The biaxial strain in its plane at which GaSe (single layer) attains a specified band gap

At which biaxial strain in its plane does the band gap of GaSe (single layer) reach 2.28 eV, within 0.03 eV? This is determined here through r2SCAN calculations in VASP. The admissible settings are limited to 0, +0.75, +1.5 and +2.25 %.

The run at 0 % returns 2.46 eV.

An extreme setting was used for the first run, and the resulting value exceeded the target. The remaining settings all lie on one side of it. Of these, +1.5 % came next and gave 2.10 eV.

On a linear estimate from the last two runs, about +0.75 % is required. The run at +0.75 %, closest to this, gives 2.28 eV.

The value is sufficiently close to the target of 2.28 eV, and the search is complete after three runs.